## A worked search: matching a target effective electron mass among crystals that contain tellurium

Here we search 17 crystals that contain tellurium for one with an effective electron mass of 0.43 mₑ, with a tolerance of 0.03 mₑ. Each step is a PBEsol calculation in VASP 6.6.1 for a single candidate.

Here is the band gap for each candidate, as found in earlier calculations.

```
candidate              band gap (eV)
Ga4Te2Se3S (Cm)                1.521
TiOsTe (half-Heusler)          0.596
KTlTe (Pnma)                   0.820
BeCd2HgTe4 (Pmm2)              0.587
MgCd2HgTe4 (Pm)                0.607
Mg3ZnTeSe2S (Amm2)             0.784
KTeCN (Pbcm)                   2.641
Cd2PbTe3 (P3m1)                0.950
Mg2TeS (R3m)                   1.377
Pb3TeSeS (P3m1)                0.335
Ge2PbTe2Se (P1)                0.541
Ba2SrTeO6 (R-3)                3.401
Al3CuAs2Te2 (P-4m2)            0.752
Sr2TeO5 (C2/c)                 2.514
Sc2Ag2TeSe3 (Fmm2)             1.246
Cd3TeO6 (P2_1/c)               0.598
Sn2TeO5 (C2/c)                 1.171
```

When we look at earlier results for crystals that contain tellurium, a larger band gap tends to go with a larger effective electron mass. That gives us a sensible way to choose.

Starting with Mg3ZnTeSe2S, we get an effective electron mass of 0.17 mₑ.

The result is below the target. Following the rule of thumb, we move to a larger band gap and choose Ga4Te2Se3S (1.521 eV), which gives 0.33 mₑ.

Since the value falls short, we look for a larger band gap. Sr2TeO5 has 2.514 eV, and its result is 0.45 mₑ.

We are now close enough to the target of 0.43 mₑ, and this crystal is the one we wanted.